# Which thickness of a hydrogen-capped film with (110) faces gives SiC (zinc blende) the wanted ionisation energy

Using r2SCAN in VASP 6.6.1, I searched for the thickness of a hydrogen-capped film with (110) faces at which SiC (zinc blende) has an ionisation energy of 5.266 eV, to within 0.004 eV. I used structures relaxed with PBE as input for these calculations. The available runs cover 6.2, 9.3, 12.4 and 15.5 Å and nothing in between.

The run at 6.2 Å comes out at 5.356 eV. My first run used a setting at one end of the available range, and the value came out too high. That left only the settings on one side. I ran 9.3 Å next, and it gave 5.287 eV.

The last step went the right way but not far enough, so I go further, to 15.5 Å. It gives 5.255 eV. The target sits between the values at 9.3 Å and 15.5 Å. At 12.4 Å, in between, I get 5.264 eV. That is close enough, so no further runs were needed.